Goal: find which of 14 films that contain gallium has a surface energy of 1.260 J/m², within 0.040 J/m². We calculate the surface energy one candidate at a time with SevenNet-l3i5 in SevenNet. The mean nearest-neighbour distances of the candidates come from earlier calculations and are listed below.

<table>
<tr><th>candidate</th><th>crystal structure</th><th>film</th><th>mean nearest-neighbour distance (Å)</th></tr>
<tr><td>GaAlSb2(11-20)</td><td>P3m1</td><td>11.0 Å</td><td>2.6555</td></tr>
<tr><td>AlGa4P5(100)</td><td>Imm2</td><td>3.9 Å</td><td>2.3130</td></tr>
<tr><td>GaNi2Bi(010)</td><td>Pmc2_1</td><td>6.0 Å</td><td>2.4481</td></tr>
<tr><td>AlGa2Sb2As(11-20)</td><td>P3m1</td><td>8.5 Å</td><td>2.5638</td></tr>
<tr><td>AlGaTeO6(100)</td><td>P-42_1m</td><td>6.9 Å</td><td>1.8926</td></tr>
<tr><td>YGaPt(10-10)</td><td>P-62m</td><td>12.6 Å</td><td>2.7624</td></tr>
<tr><td>Ga2In3AsP4(11-20)</td><td>R3m</td><td>8.2 Å</td><td>2.4492</td></tr>
<tr><td>KZn2Ga2(100)</td><td>P4/nmm</td><td>6.7 Å</td><td>2.7630</td></tr>
<tr><td>GaInN2(010)</td><td>Cm</td><td>8.5 Å</td><td>1.9798</td></tr>
<tr><td>GaAlN2(11-20)</td><td>P3m1</td><td>6.3 Å</td><td>1.8575</td></tr>
<tr><td>GaInO3(0001)</td><td>R-3</td><td>14.1 Å</td><td>2.0092</td></tr>
<tr><td>GaInCu2O4(11-20)</td><td>P-3m1</td><td>4.7 Å</td><td>1.8791</td></tr>
<tr><td>Ga2PN(11-20)</td><td>R3m</td><td>7.0 Å</td><td>2.0061</td></tr>
<tr><td>Ga2O3(010)</td><td>Pbcn</td><td>10.0 Å</td><td>1.9337</td></tr>
</table>

Earlier results for films that contain gallium show that those with a larger mean nearest-neighbour distance mostly have a lower surface energy. This guides the choice of candidates.

We begin the search at Ga2O3(010), which yields 1.349 J/m². Since the value is too high, we try Ga2PN(11-20), which has a larger mean nearest-neighbour distance (2.0061 Å). Result: 0.354 J/m². Linear estimate: a mean nearest-neighbour distance of about 1.9402 Å. Nearest remaining candidate: GaInN2(010) (1.9798 Å). Result: 1.241 J/m². That matches 1.260 J/m², and the search ends with this crystal after three runs.